We look for the biaxial strain in the (001) plane at which the mean nearest-neighbour distance of Al5GaAs3P3 (Cm) reaches 2.419 Å within 0.001 Å, and answer this with PET-OMat-S calculations in UPET 0.3.1. Only the settings -1, 0, +1 and +2 % are open to calculation.

A first calculation at 0 % gives 2.411 Å. The current result is too low. It is known that stretching a crystal usually moves its atoms apart. The search accordingly steps to +2 %, where the value becomes 2.428 Å. Drawing a straight line through the last two results, we expect the target at about +0.9 %. The nearest setting, +1 %, yields 2.419 Å. The result meets the target within the tolerance, and the search stops after three runs.

All runs discussed above appear below, listed in the order in which they ran.

| strain (%) | mean nearest-neighbour distance (Å) |
|---|---|
| 0 | 2.411 |
| 2 | 2.428 |
| 1 | 2.419 |